## A screen of point defects in crystals that contain nitrogen for a desired maximum gap near the Fermi level

This section seeks, among 9 point defects in crystals that contain nitrogen, a crystal whose maximum gap near the Fermi level equals 2.4 eV to within 0.1 eV, with each candidate calculated in turn using PBEsol as implemented in SIESTA.

The change in volume per atom of each candidate, known from earlier calculations, is listed in the following table.

<table>
<tr><th>candidate</th><th>crystal structure</th><th>defect</th><th>change in volume (%)</th></tr>
<tr><td>Sc5Al2N7</td><td>I-4m2</td><td>14.3% C</td><td>2.228</td></tr>
<tr><td>Ge3N4</td><td>I-43d</td><td>16.7% In</td><td>7.306</td></tr>
<tr><td>ScInN2</td><td>R-3m</td><td>25% Zr, +1.2% biaxial strain in the (0001) plane</td><td>1.470</td></tr>
<tr><td>Ba2H3NO6</td><td>P-62m</td><td>Sr-doped, cell of 24 atoms</td><td>−3.680</td></tr>
<tr><td>Sc3In2N5</td><td>C2/m</td><td>Ti-doped, cell of 30 atoms</td><td>−0.944</td></tr>
<tr><td>Li5NCl2</td><td>R-3m</td><td>O-doped, cell of 32 atoms</td><td>0.360</td></tr>
<tr><td>SiGe5N8</td><td>Pm</td><td>Ga-doped, cell of 28 atoms</td><td>0.858</td></tr>
<tr><td>ZnSiN2</td><td>P3m1</td><td>25% In, −0.75% biaxial strain in the (0001) plane</td><td>2.892</td></tr>
<tr><td>RbScCdN2</td><td>P-4m2</td><td>16.7% Ti</td><td>0.448</td></tr>
</table>

Among point defects in crystals that contain nitrogen, a larger change in volume per atom has mostly gone together with a smaller maximum gap near the Fermi level in earlier results, which provides a guide for the search. The search begins with O-doped Li5NCl2, whose maximum gap near the Fermi level comes out as 2.1 eV. This falls short of the target, and the search therefore turns to a crystal with a smaller change in volume per atom, namely Ti-doped Sc3In2N5 (−0.944 %). Its result is 1.2 eV. The result for Ti-doped Sc3In2N5 moved away from the target, contrary to the rule of thumb, which shows that the change in volume per atom is not all that counts. The search nevertheless continues. Because the value is below the target, Sr-doped Ba2H3NO6 is tried next, since its change in volume per atom of −3.680 % is smaller. It returns 2.3 eV. It follows that this is the crystal being looked for, found after three runs.